## Finding the biaxial strain in the (001) plane that gives CaIrO3 (Cmcm) a chosen volume per atom

At which biaxial strain in the (001) plane does the volume per atom of CaIrO3 (Cmcm) reach 11.04 Å³, within 0.02 Å³? Calculations with PBEsol in Quantum ESPRESSO 7.5 answer this. Calculations are available only at -0.8, 0, +0.8 and +1.6 %.

The search starts at 0 %. This gives 11.15 Å³. So far the value was too high. The search moved to -0.8 % because stretching a crystal usually gives it more volume. This run gave 11.03 Å³. This is close enough to the target. The search took two runs in all. Exactly 11.04 Å³ would lie at about -0.733 %, interpolated between the runs.